Finding the biaxial strain in the (001) plane at which GeO2 (rutile) reaches a given density

The task is to determine at which biaxial strain in the (001) plane the density of GeO2 (rutile) comes to 6.094 g/cm³ within 0.010 g/cm³. Each run is a PET-OMat-S+D3(BJ) calculation in UPET. Only the settings -1.5, -0.75, 0, +0.75 and +1.5 % are open to calculation, so the search proceeds over this list alone.

A first calculation at 0 % yields 6.038 g/cm³.
So far the value is too low. Since stretching a crystal usually lowers its density, the next setting should lie on the side that corrects this, and we therefore try -0.75 %, which gives 6.101 g/cm³.
This falls within the tolerance, and with it the search ends after two runs in all.